I used PBEsol in GPAW 26.7.0 to find which of 11 films with (010) faces reaches an ionisation energy of 4.917 eV. The tolerance was 0.090 eV, and each run covered one candidate. Earlier calculations give the mean nearest-neighbour distance of each candidate. Here they are:

| candidate | crystal structure | film | mean nearest-neighbour distance (Å) |
|---|---|---|---|
| Si2GeN4(010) | P2_1/m | 5.9 Å | 1.70 |
| SiGeO4(010) | Cmmm | 9.2 Å | 1.81 |
| InTe(010) | C2/m | 4.4 Å | 2.83 |
| Zn5HgTe6(010) | Cm | 6.5 Å | 2.60 |
| Ge3Te2S(010) | Cm | 4.0 Å | 2.59 |
| GaAgAsBr(010) | Cc | 12.5 Å | 2.47 |
| Rb2CaHfSe4(010) | C2/m | 10.1 Å | 2.80 |
| Ge5Te3S2(010) | Cm | 4.0 Å | 2.53 |
| GaCuTeSe(010) | Cc | 4.1 Å | 2.40 |
| SiO2(010) | Cc | 13.1 Å | 1.60 |
| BaS2(010) | C2/c | 9.4 Å | 2.42 |

Earlier results tell us something about films with (010) faces. When the mean nearest-neighbour distance is larger, the ionisation energy is mostly lower. I relied on that.

I started with Si2GeN4(010), which gives 6.244 eV. The value is too high. Next came GaCuTeSe(010), with a larger mean nearest-neighbour distance of 2.40 Å. That gives 5.341 eV. The linear estimate from the last two results points to a mean nearest-neighbour distance near 2.73 Å. The closest remaining candidate is Rb2CaHfSe4(010), with 2.80 Å. Its result is 3.994 eV. A straight line through the last two points suggests a mean nearest-neighbour distance of about 2.53 Å. So I took Ge5Te3S2(010), at 2.53 Å, the closest remaining match. That gives 5.003 eV. This is the one. The search among the crystals stops here.